Finding the strain along [1-100] under uniaxial stress that gives a target minimum direct gap for WO3 (P6/mmm)

The aim is the strain along [1-100] under uniaxial stress at which WO3 (P6/mmm) has a minimum direct gap of 1.311 eV (tolerance 0.010 eV). Runs were done with RPBE in SIESTA. All calculations use structures relaxed previously with PBEsol. There are no runs outside 0, +1, +2 and +3 %, so intermediate settings cannot be checked.

I began at +2 % and got 1.223 eV. Below the target, and one run cannot tell which way to move. At 0 %: 1.349 eV. A straight line through the last two runs hits the target at about +0.6 %. The nearest available setting is +1 %, which gives 1.289 eV. Neither 0 % nor +1 % gets within the tolerance, although the two are neighbours and their results enclose 1.311 eV. Closest: +1 % (1.289 eV). If the value varied linearly between them, the target would be reached at about +0.6 %.